Here is how I searched 14 crystals of space group R3m that contain phosphorus for a band gap of 0.707 eV, within 0.070 eV. The runs used r2SCAN in VASP 6.6.1, one candidate at a time. The structures were relaxed first, with PBEsol. These calculations used them as they were.

The mean atomic mass is already known for every candidate. Here it is:

| candidate | mean atomic mass (u) |
|---|---|
| Hg2PI | 140 |
| TiCdAsP | 67 |
| Ga2In3As2P3 | 73 |
| AlGaIn2P4 | 56 |
| Ga2In5As6P | 85 |
| Ga3BP4 | 43 |
| Ga7P5N2 | 48 |
| NiAgPCl | 58 |
| AlIn6Sb4P3 | 93 |
| Al4AsP3 | 34 |
| Al3In2AsP4 | 51 |
| Ga4AsP3 | 56 |
| In4AsP3 | 78 |
| In2Ni3PBr | 74 |

I chose by mean atomic mass. In earlier results for crystals of space group R3m that contain phosphorus, crystals with a higher mean atomic mass mostly have a smaller band gap.

The first candidate was AlIn6Sb4P3. Its band gap came out at 0.000 eV.

Too low. Next was TiCdAsP, with a lower mean atomic mass of 67 u. The result was 0.654 eV.

This one fits, so I stopped here.